Finding the biaxial strain in the (0001) plane that gives Al3Ni (R-3m) a chosen volume per atom

The question here is at which biaxial strain in the (0001) plane the volume per atom of Al3Ni (R-3m) reaches 14.283 Å³, within 0.030 Å³. We answer it with EAM calculations in LAMMPS. Keep in mind that runs are possible only at -1.5, -0.75, 0, +0.75 and +1.5 %, and at no other setting.

Starting at 0 %, we get 14.155 Å³.

Here the physics tells us where to go: stretching a crystal usually gives it more volume. Our value is too low, so we step to +0.75 % and get 14.289 Å³.

This is close enough to 14.283 Å³, and we can stop after two runs.

An interpolation between the runs suggests that exactly 14.283 Å³ is reached at about +0.716 %.